**Searching crystals of space group P6_3mc for a given band gap**

Among 10 crystals of space group P6_3mc, I looked for one with a band gap of 1.148 eV, within 0.070 eV, calculating one at a time with PBE+D3 in CP2K 2026.2. Earlier calculations already give the volume per atom of every candidate, listed below.

```
candidate  volume per atom (Å³)
H4NF                       10.0
SiSnC2                     13.3
ZnS                        19.6
ZnSe                       22.9
SiPbC2                     14.4
GaInSe2                    27.6
SnSeS                      25.2
HgTe                       35.8
GaInS2                     24.2
SnO2                       13.1
```

The guide here was a trend from earlier results for crystals of space group P6_3mc, in which a larger volume per atom mostly comes with a smaller band gap.

ZnS came first and gave 2.106 eV.

That is too high, so the next candidate needed a larger volume per atom: ZnSe, with 22.9 Å³. It gave 1.245 eV.

A straight line through the last two results puts the target at a volume per atom of about 23.3 Å³. Of the candidates left, GaInS2 comes nearest (24.2 Å³), and it gave 0.814 eV.

Unfortunately, the search ended without finding it. What the results and the search rule point to is a volume per atom between 22.9 Å³ and 24.2 Å³, and there is no untested candidate left in that range. The closest value was that of ZnSe, at 1.245 eV.